## NaLiCl2O8 (Amm2): density against biaxial strain in the (100) plane

The workflow varies the biaxial strain in the (100) plane for NaLiCl2O8 (Amm2). It stops when the calculated density is within 0.009 g/cm³ of 2.350 g/cm³. All runs use PET-OMat-S in UPET. Runs are possible only at the following settings: -2.4, -1.2, 0, +1.2 and +2.4 %.

The search starts at 0 %. The result is 2.310 g/cm³.

The value so far is too low. Since stretching a crystal usually lowers its density, the next setting is taken from the side this points to. That setting is −1.2 %. It gives 2.353 g/cm³.

The result is close enough to the target. The search finishes after two runs.